## Matching a required electron affinity within films that contain iodine

Goal: pick, from 12 films that contain iodine, a crystal with an electron affinity of 3.7 eV within 0.2 eV. The electron affinity comes from r2SCAN runs in VASP 6.6.1, one candidate at a time. Before these runs, PBEsol relaxes each crystal structure. Earlier calculations supply the band gap for every candidate. The table collects these values.

| candidate | crystal structure | film | band gap (eV) |
|---|---|---|---|
| Ca2IN(11-20) | R-3m | 7.5 Å | 1.70 |
| CsTlICl(110) | P4mm | 6.8 Å | 3.79 |
| CsI(001) | rock salt | 3.8 Å | 4.61 |
| Cd2PI(11-20) | R3m | 6.5 Å | 1.95 |
| CaICl(111) | – | 8 Å, I at the surface | 4.77 |
| AgIO4(100) | I-42m | 5.2 Å | 1.26 |
| Ba3ICl5(10-10) | – | 14 Å, I at the surface | 4.01 |
| KNaI2(11-20) | R-3m | 4.7 Å | 4.39 |
| BaIF(100) | P4/nmm | 4.6 Å | 4.76 |
| MgZnPI(11-20) | P3m1 | 8.5 Å | 2.06 |
| PtI2(010) | P2_1/c | 12.8 Å | 0.58 |
| CsPbI3(010) | Pnma | 9.5 Å | 3.10 |

Among films that contain iodine, those with a larger band gap mostly have a smaller electron affinity, according to earlier results. We use this to choose the next candidate.

Starting with KNaI2(11-20), we obtain 1.5 eV. The value undershoots, so we select MgZnPI(11-20), whose band gap of 2.06 eV is smaller. This gives 3.7 eV. The result lies within the tolerance, so this is the crystal we look for, found after two runs.